Candidates from crystals that contain aluminium with a prescribed formation energy

The aim of this search is to identify, among 12 crystals that contain aluminium, one whose formation energy equals -0.693 eV/atom to within 0.100 eV/atom. Each candidate was calculated individually with SevenNet 0.13.0 at the SevenNet-l3i5 level. The table below gives the volume per atom of each candidate, taken from earlier calculations.

| candidate | structure | volume per atom (Å³) |
|---|---|---|
| EuAl9CoPd | P-6m2 | 18.2 |
| LuAl4In3O12 | R3 | 10.5 |
| AlGaCu | half-Heusler | 16.3 |
| Nb3AlGa2N8 | Pm | 14.1 |
| ZnAl4SnO8 | C2/m | 10.9 |
| La2ScAlO6 | Fm-3m | 12.2 |
| MnAl4NiIr2 | Cmmm | 13.4 |
| MgAlCuAs2 | Pmmm | 22.4 |
| AlGa2InO6 | Pm | 11.5 |
| Al2InAsP2 | P3m1 | 23.4 |
| Gd2TiAlO6 | Fm-3m | 11.1 |
| AlGa3Cu4O8 | P-3m1 | 11.1 |

The choice of the next candidate draws on earlier results for crystals that contain aluminium, in which a larger volume per atom was mostly accompanied by a higher formation energy.

Starting with MgAlCuAs2, the calculated formation energy is -0.011 eV/atom.

This is too high, so a crystal with a smaller volume per atom was chosen next: AlGaCu, with a volume per atom of 16.3 Å³. It gives -0.168 eV/atom.

The value lies above the target. The next candidate, Nb3AlGa2N8, has a smaller volume per atom of 14.1 Å³ and yields -0.680 eV/atom.

This is the crystal sought, identified after three runs.